Among 12 crystals of space group Pmn2_1, one with a formation energy within 0.050 eV/atom of −0.903 eV/atom is sought. Calculations are performed with PBEsol in VASP 6.6.1 for a single candidate at a time. The candidates are listed below together with their mean atomic mass, which is known beforehand.

| candidate | mean atomic mass (u) |
|---|---|
| ScTaB2 | 61.9 |
| MgHgO2 | 64.2 |
| B2PN | 16.7 |
| TiSiN | 30.0 |
| InNi2Bi | 110.3 |
| FeCo2WP2 | 69.9 |
| ScTaGa2 | 91.3 |
| Al2PN | 24.7 |
| ScMnNi2P2 | 46.5 |
| ScTaAl2 | 70.0 |
| TaWN2 | 98.2 |
| MgCoO2 | 28.8 |

Earlier results for crystals of space group Pmn2_1 show that those with a higher mean atomic mass mostly have a higher formation energy. This guides the choice of candidates. Starting with ScTaB2, one obtains a formation energy of −0.673 eV/atom. As the result exceeds the target, the next candidate should have a lower mean atomic mass. ScMnNi2P2, at 46.5 u, is chosen and yields −0.907 eV/atom. The search among the crystals is therefore complete, with this crystal meeting the target of −0.903 eV/atom.